We search 11 crystals that contain iridium for one whose formation energy equals -0.427 eV/atom within 0.020 eV/atom. Each candidate in turn gets a calculation with PW91 in VASP 6.6.1. We know the volume per atom of each candidate from earlier calculations, and the table shows these values.

| candidate | structure | volume per atom (Å³) |
|---|---|---|
| Mn6PtIr | P-6m2 | 11.8 |
| ZrIr3 | P6_3/mmc | 16.0 |
| Mn6AuIr | P-6m2 | 12.1 |
| Nb6AlIr | Pm-3 | 17.5 |
| IrMo | R-3m | 15.2 |
| TaIr6SiGe | P-6 | 14.9 |
| AlIr2Si2 | P-3m1 | 15.1 |
| IrRuGe | P6_3/mmc | 14.6 |
| PdIrGe | P6_3/mmc | 15.0 |
| Mn6NiIr | P-6m2 | 11.2 |
| IrMo | WC type | 15.1 |

The choice follows a trend from earlier results for crystals that contain iridium: those with a larger volume per atom mostly have a lower formation energy.

For ZrIr3, the first candidate, the calculated formation energy is -0.705 eV/atom. Since the value is too low, we choose IrRuGe, with a smaller volume per atom of 14.6 Å³. The calculation gives 0.042 eV/atom. A straight line through the last two results puts the target at a volume per atom of about 15.5 Å³. Among the crystals left, IrMo (R-3m) comes nearest with 15.2 Å³, and it gives -0.129 eV/atom. The search ends here without a match. The results so far, together with the rule that guides the search, place the wanted crystal at a volume per atom between 15.2 Å³ and 16.0 Å³, but none of the untried candidates falls in that range. The closest result is that of ZrIr3, at -0.705 eV/atom.